## Finding the biaxial strain in the (10-10) plane that gives AlIn3O6 (R3) its target in-plane stress

This part of the work searches over biaxial strain in the (10-10) plane for AlIn3O6 (R3) until its in-plane stress matches 3.09 GPa to within 0.60 GPa, using LDA calculations in VASP. For now, the set of settings we can run is limited to -2, -1, +1 and +2 %.

At −1 %, the starting point, the result is −2.99 GPa. Our current value is too low, and more stretching needs more tensile stress. That tells us which side to search, so the next setting was +2 %, giving 5.66 GPa. Drawing a straight line through the last two results puts the target near +1.1 %. We ran the closest available setting, +1 %, and got 2.89 GPa. That result falls inside the tolerance, which completes the search.